# Adjustment of strain along [001] under uniaxial stress to set the mean nearest-neighbour distance of KLaHf2O6 (I-42m)

Target: mean nearest-neighbour distance of KLaHf2O6 (I-42m) equal to 2.192 Å ± 0.001 Å, varying the strain along [001] under uniaxial stress. Method: PBEsol, run in the unnamed plane-wave code. Only the settings -1.5, 0, +1.5 and +3 % can be computed.

Run 1: at 0 %, result 2.179 Å. The setting +1.5 % is chosen next, since the value so far is too low and stretching a crystal usually moves its atoms apart. The calculation at +1.5 % gives 2.185 Å. From the last two runs a linear estimate gives about +3.2 %, so the next run is at +3 %, the nearest setting to it. It returns 2.192 Å. The tolerance is met, and no further runs are needed. The search took three runs.

The runs are summarized in the following table, in chronological order.

```
strain (%)  mean nearest-neighbour distance (Å)
0                                         2.179
1.5                                       2.185
3                                         2.192
```